# A worked example: share of Hf replaced by V and the lattice parameter b of Hf4CN (Cmmm)

The task is to find the share of Hf replaced by V at which Hf4CN (Cmmm) has a lattice parameter b of 7.6291 Å. A result within 0.0020 Å counts. We use PBE in Quantum ESPRESSO 7.5. Our choice is limited to 0, 6.25, 12.5 and 25 %. Any other setting is outside what we can compute.

The first run is at 0 %. It gives 7.6252 Å. The first run sat at the edge of the available settings. Its result was too low, so every remaining candidate lies on one side. We try 6.25 % and get 7.6305 Å. The search ends here. 7.6305 Å at 6.25 % meets the target of 7.6291 Å.